At which biaxial strain in the (001) plane does the volume per atom of PtIrSiGe (Pm) come to 15.13 Å³, within 0.04 Å³? We answered this with PET-OMAD-S calculations in UPET. Only -3, -1.5, 0, +1.5 and +3 % are available as settings for the runs.

We started at −3 %. This gives 14.69 Å³.

The current result is too low. Because stretching a crystal usually gives it more volume, the search moved to 0 %, which gave 15.11 Å³.

This lies within the tolerance, which ends the search after two runs.